The question is this. At what pressure does the density of GeSb2Se4 (I-4m2) reach 5.79 g/cm³, within 0.01 g/cm³? We answer it with PBE calculations in GPAW. We can only run the calculations at 0, 0.5, 1 and 1.5 GPa.

The first run is at 0 GPa. It gives 5.64 g/cm³. The result so far is too low. Physics gives a guide here: pressure raises the density. Following it, we choose 0.5 GPa and obtain 5.69 g/cm³.

A linear estimate from the last two points puts the target near 1.50 GPa. We run at 1.5 GPa, the closest setting on offer, and get 5.80 g/cm³. This meets the target of 5.79 g/cm³. We stop here.